Selecting one of the films with (110) faces by electron affinity

Among 8 films with (110) faces, one is sought whose electron affinity equals 2.833 eV to within 0.200 eV. Calculations with HSE06@PBE in GPAW are made for a single candidate at a time. The crystal structures were relaxed beforehand with PBEsol, a different method from the one used for the values here.

The band gap of each candidate is known from earlier calculations and is listed below.

| candidate | crystal structure | film | band gap (eV) |
|---|---|---|---|
| Be3Te2O(110) | – | 12 Å, O at the surface | 1.37 |
| InN(110) | – | 11 Å, In at the surface | 0.88 |
| ZrO2(110) | I4_1/amd | 5.6 Å | 5.82 |
| GaAlN2(110) | P4/mmm | 6.2 Å | 1.57 |
| C(110) | diamond | 16.4 Å, H-capped | 2.69 |
| BN(110) | – | 8 Å, B at the surface | 3.91 |
| CsCl(110) | CsCl type | 14.4 Å | 5.67 |
| CdO(110) | – | 9 Å, Cd at the surface | 1.39 |

In earlier work on films with (110) faces, those with a larger band gap were mostly found to have a smaller electron affinity. Candidates are picked with this in mind. First to be calculated is C(110), with an electron affinity of 0.830 eV. With the value below the target, a candidate with a smaller band gap is needed, and InN(110) (0.88 eV) gives 5.046 eV. Drawing a straight line through the two latest results gives a band gap of about 1.83 eV. GaAlN2(110), with 1.57 eV, is the nearest of those remaining and gives 3.456 eV. No crystal meeting the requirement was identified. The results gathered so far, together with the selection rule, indicate a band gap in the range 1.57 eV to 2.69 eV. There is no untried candidate in that range. Of the crystals examined, GaAlN2(110) came nearest, at 3.456 eV.